This search goes through 10 crystals that contain ruthenium one at a time, calculating the volume per atom with PBEsol in VASP 6.6.1, until one reaches 12.94 Å³ within 0.20 Å³.

Known values of the mean atomic mass for the candidates are as follows.

\begin{tabular}{lr}
\hline
candidate & mean atomic mass (u) \\
\hline
AlNiRuMo (P4mm) & 71 \\
HfRuN2 (P-6m2) & 77 \\
HfRu2W (Pmmm) & 141 \\
SrZnRuO4 (I4mm) & 45 \\
NiCuRu2 (R-3m) & 81 \\
CuRu5 (P-6m2) & 95 \\
YGaRu3Bi (P-6m2) & 112 \\
NbRu (NiAs type) & 97 \\
PtRu (WC type) & 148 \\
Zr2TaRuO8 (Imm2) & 49 \\
\hline
\end{tabular}

Earlier results for crystals that contain ruthenium suggest that the volume per atom is mostly larger where the mean atomic mass is higher, and the search uses this as a guide.

The search starts with NbRu, giving 17.29 Å³. The result is above the target, so we moved to SrZnRuO4, whose mean atomic mass is lower at 45 u. It gives 12.48 Å³. The last two results, taken on a straight line, point to a mean atomic mass near 50 u. Next is Zr2TaRuO8, closest at 49 u. It gives 11.94 Å³. The result for Zr2TaRuO8 moved away from the target, against the rule of thumb, so the mean atomic mass is not all that counts. The search continues. Since the value falls short, we chose AlNiRuMo, with a higher mean atomic mass of 71 u, and obtained 13.07 Å³. This crystal matches the target of 12.94 Å³, and the search stops.